**In-plane stress of Zn3Te2S (Cm) as a function of biaxial strain in the (010) plane**

For Zn3Te2S (Cm), we searched for the biaxial strain in the (010) plane at which the in-plane stress equals 2.106 GPa to within 0.400 GPa, using Stillinger-Weber as implemented in LAMMPS. The setting can take only the values -3, -1.5, +1.5 and +3 %, and no other values were available for the calculations.

Starting at -1.5 %, we obtain -2.138 GPa.

Our value is too low. We know that more stretching needs more tensile stress, so the next setting to try is +3 %, and it yields 3.613 GPa.

A straight line through the last two runs reaches the target at about +1.8 %. The nearest available setting is +1.5 %, which gives 1.929 GPa.

The result falls within the tolerance, which completes the search after three runs.